**BiVO4 (I4_1/amd): setting the transverse strain by strain along [110] under uniaxial stress**

The task is to find the strain along [110] under uniaxial stress at which the transverse strain of BiVO4 (I4_1/amd) reaches −0.95 %, within 0.10 %. We answer this with PBE calculations in VASP 6.6.1. Runs can only be done at the following settings: -2.4, -1.2, +1.2 and +2.4 %.

Starting at −1.2 %, we obtain 0.50 %. We know that a crystal that is stretched in one direction usually shrinks across it. With the current value too high, that points towards +1.2 %, and the run there gives −0.51 %. The linear estimate from the last two runs is about +2.2 %. At +2.4 %, the nearest available setting, we get −1.01 %. This value is close enough to the target, and we stop after three runs.

The table below lists every run described above, in the order in which it was made.

| strain (%) | transverse strain (%) |
|---|---|
| −1.2 | 0.50 |
| 1.2 | −0.51 |
| 2.4 | −1.01 |